This search looks for the biaxial strain in the (0001) plane that brings the mean nearest-neighbour distance of SiC (R3m) to 1.8954 Å within 0.0008 Å, using VASP with PBEsol. Only the following settings are available for runs: -1.6, -0.8, 0, +0.8 and +1.6 %.

At 0 %, the first calculation comes out at 1.8858 Å. The current result is too low. It is known that stretching a crystal usually moves its atoms apart, so the search continues with +0.8 %. This gives 1.8938 Å.

We keep going the same way, now to +1.6 %, since the last step did not reach the target. The result is 1.8957 Å. That is close enough to 1.8954 Å, and the search ends after three runs.

The table below lists every run described above, in the order they were carried out.

| strain (%) | mean nearest-neighbour distance (Å) |
|---|---|
| 0 | 1.8858 |
| 0.8 | 1.8938 |
| 1.6 | 1.8957 |